The target is a volume per atom of 13.643 Å³ for SiO2 (P6_422), within 0.010 Å³. The setting to vary is the biaxial strain in the (0001) plane. Each run uses BKS in LAMMPS 22 Jul 2025. The choice of setting is limited to -2.4, -1.6, -0.8 and 0 %.

First run: 0 %. Result: 13.813 Å³. The current value is too high. Physics tells us that stretching a crystal usually gives it more volume. This points to -1.6 %, which gives 13.649 Å³. The value lies within the tolerance, so we stop.